The goal was to identify which of 13 crystals that contain nitrogen has a band gap of 2.59 eV to within 0.10 eV. For this purpose, the band gap was calculated with PBE0 in PySCF, one candidate after another. All calculations were performed on structures that had previously been relaxed with PBE.

Each candidate's mean atomic mass was known beforehand and is given in the table below.

```json
[
  {"candidate": "ScBN2 (P3m1)", "mean atomic mass (u)": 20.95},
  {"candidate": "ScAlN2 (P3m1)", "mean atomic mass (u)": 24.99},
  {"candidate": "Al2GaInN4 (Pm)", "mean atomic mass (u)": 36.82},
  {"candidate": "Sc3InN4 (P-43m)", "mean atomic mass (u)": 38.21},
  {"candidate": "GaN (wurtzite)", "mean atomic mass (u)": 41.87},
  {"candidate": "InB3N4 (P-43m)", "mean atomic mass (u)": 25.41},
  {"candidate": "AlN (wurtzite)", "mean atomic mass (u)": 20.49},
  {"candidate": "Al3InN4 (P-43m)", "mean atomic mass (u)": 31.47},
  {"candidate": "ScGaN2 (P3m1)", "mean atomic mass (u)": 35.67},
  {"candidate": "InAlN2 (P3m1)", "mean atomic mass (u)": 42.45},
  {"candidate": "B4PN3 (P-43m)", "mean atomic mass (u)": 14.53},
  {"candidate": "YGaN2 (P3m1)", "mean atomic mass (u)": 46.66},
  {"candidate": "ScInN2 (P3m1)", "mean atomic mass (u)": 46.95}
]
```

Earlier results for crystals that contain nitrogen link a higher mean atomic mass to a smaller band gap in most cases, and this tendency served as a guide in choosing among them. We began with Al2GaInN4, for which the calculation yields 3.44 eV. This is above the target, so we turned to a crystal with a higher mean atomic mass, namely YGaN2 (46.66 u), which gives 2.54 eV. Its value matches the target of 2.59 eV within the tolerance, so this is the crystal that was sought.